We sought, among 10 crystals of space group P-62m, a crystal with a density of 8.04 g/cm³ to within 0.20 g/cm³. Candidates were calculated one after another with r2SCAN using GPAW 26.7.0.

The following table gives the known mean atomic mass of each candidate.

```
candidate,mean atomic mass (u)
Y3H5C,32
V10Si3Sn3,59
V10Si3Ge3,51
TiCrP,44
V10Si3Pb3,76
V3Ag2TeS6,57
Hf3As2S3,98
Li2Ga,28
Zr6Ga2Ni,83
Sn,119
```

The choice of candidates was guided by earlier results for crystals of space group P-62m, in which a higher mean atomic mass mostly goes with a higher density.

1. The calculation for V10Si3Sn3, taken first, gives 6.55 g/cm³.
2. To raise the result, we selected a crystal with a higher mean atomic mass: Zr6Ga2Ni, at 83 u. Its calculation yields 6.91 g/cm³.
3. As the result falls short of the target, we turned to a crystal with a higher mean atomic mass, namely Hf3As2S3 (98 u), which yields 7.93 g/cm³.

This crystal thus satisfies the target of 8.04 g/cm³ within the tolerance and is the one sought.